Screening of crystals of space group Pmc2_1 for a specified density

Which of 13 crystals of space group Pmc2_1 has a density of 8.139 g/cm³, within 0.300 g/cm³? Candidates are calculated one by one, using SevenNet-0 in SevenNet 0.13.0.

Known values of mean atomic mass for the candidates are as follows.

| candidate | mean atomic mass (u) |
|---|---|
| MgZnO2 | 30.4 |
| VCo2NiSi2 | 47.3 |
| HfNbCo2Si2 | 74.2 |
| HgSnH2O4 | 48.2 |
| Al2FeCo | 42.2 |
| TiVO4 | 27.1 |
| Mg3FeSi2O8 | 22.4 |
| MnFeH2O4 | 22.1 |
| CoNiGe2 | 65.7 |
| CoNiSi2 | 43.4 |
| Ir4Si3Ge | 115.7 |
| Ga2FeCo | 63.6 |
| HfWSi2 | 104.6 |

For crystals of space group Pmc2_1, previous results indicate that the density is mostly higher where the mean atomic mass is higher. The choice of the next candidate follows this trend.

We began with Al2FeCo, which gives 5.806 g/cm³.

Next comes CoNiGe2, chosen for its higher mean atomic mass of 65.7 u because the last result was too low, and it yields 8.177 g/cm³.

That identifies the crystal sought. The search is complete after two runs.